This search identifies, among 15 crystals that contain carbon, a crystal whose density equals 5.2 g/cm³ within 0.2 g/cm³, calculating one candidate at a time (r2SCAN, the unnamed code). Already known for all candidates is the mean atomic mass, shown below.

| candidate | structure | mean atomic mass (u) |
|---|---|---|
| Zr4CN3 | I4/mmm | 52 |
| Si6Ge5C | P31m | 45 |
| Nb6CN2 | P-31m | 66 |
| NbV2C | Cmcm | 52 |
| Ga4CN2O | I-42m | 42 |
| ZrV2CN2 | Imm2 | 39 |
| Ta2Mo2CN | I-4m2 | 97 |
| TiMoC | I-4m2 | 52 |
| TiNb4CN4 | P3m1 | 49 |
| Mn5C2 | C2/c | 43 |
| GeSnC2 | P-4m2 | 54 |
| NiSiC | half-Heusler | 33 |
| Al4SiC2 | R3m | 23 |
| Lu2Sc6CN | Fm-3m | 65 |
| Zr2SnC | P6_3/mmc | 78 |

For crystals that contain carbon, earlier results link a higher mean atomic mass mostly to a higher density. This guides the selection.

Ga4CN2O is tried first, with a density of 5.9 g/cm³. The value is too high. ZrV2CN2, with a lower mean atomic mass (39 u), gives 6.4 g/cm³. The step to ZrV2CN2 went the wrong way, showing that the mean atomic mass is not all that counts. We continue. To lower the result, the next candidate has a lower mean atomic mass: NiSiC at 33 u, yielding 5.2 g/cm³. The search stops here: this is the crystal sought.